The task is to find the share of As replaced by P at which AlAs (zinc blende) has a maximum zone-centre vibration frequency of 425 cm⁻¹, within 3 cm⁻¹. Each trial is a PBE calculation in VASP. It should be borne in mind that the computations are limited to 0, 25, 50, 75 and 100 %.

A first calculation at 75 % yields 415 cm⁻¹.

Since the result is too low and its trend is not yet known, a second calculation is carried out at 25 %, giving 385 cm⁻¹.

Drawing a straight line through the two most recent results, we expect the target near 92 %. We therefore run at 100 %, the closest setting to hand, and obtain 427 cm⁻¹.

We are within the tolerance, so the search is complete.

Collecting the runs together in the order in which they were made gives the following table.

```
share replaced (%),max. vibration at Γ (cm⁻¹)
75,415
25,385
100,427
```